### Picking one of the crystals of two elements to match a Fermi velocity

Calculations with PBEsol+D3(BJ) in GPAW 26.7.0, done one candidate at a time, were used to find which of 11 crystals of two elements has a Fermi velocity of 11.00 ×10⁵ m/s, within 0.20 ×10⁵ m/s. All calculations use structures relaxed previously with r2SCAN. The mean atomic mass of each candidate is already known:

| candidate | mean atomic mass (u) |
|---|---|
| LiO (rock salt) | 11.47 |
| GaP (rock salt) | 50.35 |
| CuSe (rock salt) | 71.26 |
| InAg (CsCl type) | 111.34 |
| InAg (R-3m) | 111.34 |
| AuSn (CsCl type) | 157.84 |
| AgSn (CsCl type) | 113.29 |
| InAu (P4/mmm) | 155.89 |
| AgSn (R-3m) | 113.29 |
| Cu2Ag (P-3m1) | 78.32 |
| AgSn (NiAs type) | 113.29 |

Earlier results for crystals of two elements show that those with a higher mean atomic mass mostly have a higher Fermi velocity. That guides the choice here.

CuSe first: 8.29 ×10⁵ m/s. Too low. Moving to a higher mean atomic mass, I ran InAg (CsCl type) (mean atomic mass 111.34 u) and got 11.69 ×10⁵ m/s. That is above target. Next is Cu2Ag, with a lower mean atomic mass of 78.32 u. Result: 11.03 ×10⁵ m/s. This crystal meets the target within the tolerance. Total: three runs.